The question was at which biaxial strain in the (110) plane the magnetocrystalline anisotropy energy of Ni (fcc) came to 0.028 meV/atom, within 0.001 meV/atom. This was answered by PBEsol calculations in GPAW. We could run the calculations at 0, +0.5, +1 and +1.5 %, and at no other settings.

The first run, at +0.5 %, gave 0.009 meV/atom.

Too low. With only one point the direction was not known, so a second run followed at +1 %, giving 0.018 meV/atom.

The last two results, joined by a straight line, put the target near +1.56 %. The next run was at +1.5 %, the closest available, and gave 0.028 meV/atom.

This result was close enough to the target of 0.028 meV/atom, within the tolerance, and the search was finished.